At which pressure does the minimum direct gap of SiO2 (P3_121) come to 9.526 eV? The tolerance is 0.020 eV. Runs are done with G0W0@PBEsol in VASP 6.6.1. Relaxation of the structures preceded these runs and used LDA. The available settings are 0, 3, 6, 9 and 12 GPa. No others can be run.

Run 1, at 3 GPa: 9.446 eV. This is too low. One run does not show which way to go, so a second run is made at 9 GPa. It gives 9.601 eV. Drawing a straight line through the two latest runs points to about 6.1 GPa. So the next run is at 6 GPa, which gives 9.526 eV. This is within the tolerance. The search ends here.